The aim is to find the biaxial strain in the (001) plane for which C (diamond) has a minimum direct gap of 5.828 eV, with a tolerance of 0.005 eV. Each run is a calculation with r2SCAN in the unnamed plane-wave code. Keep in mind that runs exist for -1.5, -1, -0.5 and 0 % only.

The first run, at 0 %, gives 5.896 eV.

The first run was made at an extreme setting, and the result was above the target. Only one side of the range is left to try. With -0.5 % the value is 5.861 eV.

From a linear estimate based on the last two runs, the target should lie at about -0.97 %. Running at -1 %, the closest available setting, gives 5.826 eV.

This is within the tolerance, so the search stops here.